**Finding a target transverse speed of sound among crystals of three elements**

The target is a transverse speed of sound of 4.155 km/s, with a tolerance of 0.100 km/s, among 12 crystals of three elements. Each candidate is calculated separately with PBEsol in GPAW 26.7.0.

Here is the volume per atom of each candidate, taken from earlier calculations:

```
candidate     structure  volume per atom (Å³)
HfNiGe     half-Heusler                 16.23
AlIn2Sb3          I-4m2                 32.41
RuTeSe           Pmn2_1                 20.14
Na2LiSb          P6_3mc                 25.76
KLiSe            P4/nmm                 23.80
Si3GeSn2          I-4m2                 25.02
MgTeO4             Cmcm                 13.25
Li3BrCl2         I4/mmm                 17.61
Mg3ZnS4           Pm-3m                 17.00
Cd2TeS             P3m1                 29.02
InTlI2           P4/mmm                 34.77
TiCrSi2            Imm2                 13.17
```

The choice follows a trend seen in earlier results for crystals of three elements: those with a larger volume per atom mostly have a lower transverse speed of sound. Starting with KLiSe, the calculated transverse speed of sound is 2.370 km/s. To bring the value up, the next candidate has a smaller volume per atom: TiCrSi2 (13.17 Å³). The result is 4.120 km/s. That matches the target within the tolerance, so the search stops with this crystal.